**Setting the share of Zn replaced by In to obtain a given lattice parameter c for Zn2BeS3 (P3m1)**

Calculations with PET-OMat-S in UPET 0.3.1 locate the share of Zn replaced by In at which the lattice parameter c of Zn2BeS3 (P3m1) comes to 9.2192 Å, accepting a deviation of 0.0200 Å. We compute this quantity only at 0, 5.56, 12.5 and 25 %.

At 12.5 %, the calculation yields 9.2605 Å.

The value exceeds the target. Since one run does not reveal the direction, we calculate a second point at 5.56 % and obtain 9.1775 Å. The results for 5.56 % and 12.5 % enclose the target of 9.2192 Å, but the available settings do not allow a closer approach. The nearest result comes from 12.5 % and equals 9.2605 Å. Linear interpolation gives an estimate of about 9.0 % for the target.